Selection among crystals with the Heusler structure by elastic constant C11

This section searches 9 crystals with the Heusler structure for an elastic constant C11 of 156 GPa within 5 GPa, calculating one candidate at a time with MACE-MPA-0 in MACE.

Values of the mean nearest-neighbour distance are available for every candidate from prior calculations. They are given in the table.

| candidate | mean nearest-neighbour distance (Å) |
|---|---|
| Ca2LiIn | 3.3617 |
| CsLi2Sb | 3.3033 |
| Lu2MgGa | 3.1104 |
| FeNi2Rh | 2.5267 |
| Ni2CuSn | 2.5872 |
| Li2CuSb | 2.7496 |
| Ga2AgAu | 2.8685 |
| ScZn2Ni | 2.6834 |
| Mg2AuAs | 2.9122 |

Earlier results for crystals with the Heusler structure show that those with a larger mean nearest-neighbour distance mostly have a lower elastic constant C11. This guides the choice of the next candidate.

Mg2AuAs is calculated first and gives 84 GPa. Being below the target, the result points to a crystal with a smaller mean nearest-neighbour distance. For FeNi2Rh, with 2.5267 Å, the calculation gives 156 GPa. Since this crystal matches the target of 156 GPa, the search concludes with it.